Calculations with PBE in VASP were run one candidate at a time to find which of 11 crystals that contain aluminium gives a minimum direct gap of 0.5 eV within 0.1 eV.

The formation energy of each candidate was already known from earlier calculations and is listed below.

```
candidate	structure	formation energy (eV/atom)
Al5AgS8	F-43m	-0.9500
Al2InSbAs2	Cm	-0.3000
AlN	wurtzite	-1.4130
Al2CdGeO6	R3	-2.1242
ScAl2In2N5	C2/m	-0.5951
La2Al3BiO9	Cmmm	-2.8822
ScAlO3	R3m	-3.2467
Sc3AlN4	Cmmm	-1.6550
Al6P5N	C222	-0.6531
AlIn3AsP3	R3m	-0.3105
YAl2N3	P-3m1	-1.1526
```

The choice was guided by earlier results for crystals that contain aluminium, among which a higher formation energy mostly went with a smaller minimum direct gap. The search started with Al6P5N, which gave 1.2 eV. Too high. The next candidate, Al2InSbAs2, had a higher formation energy (-0.3000 eV/atom) and gave 0.6 eV. This crystal matched the requirement, and the search ended after two runs.